We want the biaxial strain in the (001) plane at which GaAlN2 (P4/mmm) has a volume per atom of 9.033 Å³, to within 0.020 Å³. The runs below use PBEsol in VASP. For this question, the choice is limited to -1.6, -0.8, 0, +0.8 and +1.6 %, since those are the only settings at which runs are possible.

A first calculation at 0 % returns 8.875 Å³. At this point the result is too low. It is known that stretching a crystal usually gives it more volume. Following that, the next run uses +0.8 %, and the value there is 8.955 Å³. Drawing a straight line through the last two results, the target falls at about +1.58 %. The nearest setting we can use is +1.6 %. It gives 9.038 Å³. This is acceptably close to the target of 9.033 Å³, so the search is complete.